At which strain along [100] under uniaxial stress does the transverse strain of Si5GeC4 (Imm2) come to -0.326 %, within 0.040 %? The following runs with r2SCAN in VASP 6.6.1 settle this. The workflow can run calculations only at -2, -1, +1 and +2 %.

A first run at -1 % yields 0.196 %.
The current value is too high. Since a crystal that is stretched in one direction usually shrinks across it, the next setting has to lie on the side that corrects this, which is +2 %. It gives -0.315 %.
The result is within the tolerance, which ends the search.